Target: lattice parameter a of Y2HfGeO7 (Cm) equal to 25.813 Å (tolerance 0.030 Å). Varied: pressure. Method: r2SCAN+rVV10, the unnamed code. The data set contains runs at 0, 2.5, 5, 7.5 and 10 GPa and at no other settings.

Run 1: 2.5 GPa, result 25.626 Å.

The current value is too low. Since pressure usually shortens the lattice parameters, the next setting is 0 GPa, which gives 25.796 Å.

This is within the tolerance, and the search ends.